The task is to find a crystal with a volume per atom of 12.741 Å³, within 0.500 Å³, among 12 crystals of space group P6/mmm. The volume per atom of each candidate is computed separately with SevenNet-l3i5 in SevenNet 0.13.0.

The candidates and their known mean atomic masses:

| candidate | mean atomic mass (u) |
|---|---|
| LuYIr6B4 | 121.70 |
| LaRu3SiGe | 90.47 |
| MgFeB4 | 20.57 |
| LuB2 | 65.53 |
| LaRu3Pb2 | 142.75 |
| NaCu2 | 50.03 |
| TaAl2 | 78.30 |
| FePdSn2 | 99.92 |
| MnB2 | 25.52 |
| TiAl6Co6 | 43.34 |
| MgCo6Si6 | 42.03 |
| RhPb | 155.06 |

For crystals of space group P6/mmm, earlier results indicate that the volume per atom is mostly larger where the mean atomic mass is higher. The choice of candidates follows this trend.

1. Start with FePdSn2. The result is 19.876 Å³.
2. The value exceeds the target, so the choice moves to a lower mean atomic mass. MnB2 (25.52 u) gives 7.492 Å³.
3. Drawing a straight line through the last two points gives a target mean atomic mass of about 57.05 u. The candidate closest to this is NaCu2, with 50.03 u. It yields 15.698 Å³.
4. From the last two results, a linear estimate gives a mean atomic mass of roughly 41.20 u. Among the candidates left, MgCo6Si6 is nearest with 42.03 u. The result is 11.977 Å³.
5. This is too low, so a crystal with a higher mean atomic mass is tried next: TiAl6Co6, whose mean atomic mass is 43.34 u. It gives 12.751 Å³.

The condition is satisfied, and the search is complete after five runs.